Among 12 elemental crystals, I looked for one with a Drude plasma energy of 10.651 eV, within 0.100 eV, calculating one at a time with WC in FLEUR. The crystal structures were relaxed with PBEsol before these calculations.

I have listed the Fermi velocity for every candidate below, as known from earlier calculations.

```
candidate,mean Fermi velocity (×10⁵ m/s)
In (I4/mmm),15.209
Au (I4/mmm),13.435
V (bcc),4.088
Tl (bcc),12.868
Tl (hcp),11.630
Li (hcp),7.698
Mo (bcc),8.100
Cu (fcc),10.859
Zn (hcp),14.610
Cr (bcc),5.449
Rh (fcc),6.252
Tl (fcc),11.025
```

Among elemental crystals, a higher Fermi velocity has mostly gone with a higher Drude plasma energy in earlier results. That steered which candidate I picked next. Cu came first and gave 9.083 eV. To bring the value up, I chose In, with a higher Fermi velocity of 15.209 ×10⁵ m/s, and it gave 10.706 eV. This one fits, and the search ended after two runs.